At which pressure does Ti2FeS4 (spinel) have a mean nearest-neighbour distance of 2.2251 Å, within 0.0020 Å? Calculations with PBEsol in Quantum ESPRESSO provide the answer. Runs exist for 0, 2, 4 and 6 GPa and for no other settings, so the question has to be answered on this grid.

At 0 GPa, the starting point, the result is 2.2584 Å.

Our current result is too high. We know from physics that pressure usually brings the atoms closer together. This points to 4 GPa as the next setting, and the calculation gives 2.2249 Å.

This is within the tolerance of the target, so the search ends here.